Identifying, among films that contain phosphorus, a crystal with a specified ionisation energy

To find a crystal with an ionisation energy of 5.095 eV, within 0.040 eV, among 16 films that contain phosphorus, the candidates are calculated successively with LDA in VASP. Relaxation of the crystal structures was carried out in advance with r2SCAN.

Earlier calculations provide the band gap for every candidate, as given in the following table.

| candidate | crystal structure | film | band gap (eV) |
|---|---|---|---|
| B2PN(11-20) | R3m | 8.7 Å | 0.19 |
| B3AsP2(11-20) | P3m1 | 9.8 Å | 0.34 |
| Al4As3P(010) | Cm | 6.0 Å | 1.08 |
| Al2SbP(11-20) | P3m1 | 18.4 Å | 0.66 |
| ZnSnAsP(010) | Cc | 4.1 Å | 0.93 |
| Al3GaP2N2(11-20) | P3m1 | 8.7 Å | 0.92 |
| In3SbAsP(100) | Imm2 | 8.7 Å | 0.53 |
| HgP4(010) | P2_1/c | 7.8 Å | 0.40 |
| In3AsP2(010) | Imm2 | 12.6 Å | 0.69 |
| Al4GaAsP4(11-20) | R3m | 3.9 Å | 2.08 |
| In3AsPN(11-20) | P3m1 | 7.9 Å | 0.58 |
| Al4SbAsP2(11-20) | R3m | 4.1 Å | 1.92 |
| Ga2PN(11-20) | R3m | 3.5 Å | 2.29 |
| Ga3As2P(100) | I-4m2 | 8.0 Å | 0.96 |
| Al2GaIn2P5(11-20) | R3m | 8.0 Å | 1.33 |
| AlGa3PN3(010) | Cm | 8.3 Å | 1.19 |

The choice is guided by a trend in earlier results for films that contain phosphorus: those with a larger band gap mostly show a higher ionisation energy.

In3AsPN(11-20) is calculated first and gives 5.304 eV. Since the value exceeds the target, the next candidate should have a smaller band gap. The choice falls on B2PN(11-20) (0.19 eV), which gives 5.069 eV. This crystal thus satisfies the criterion, and the search ends here.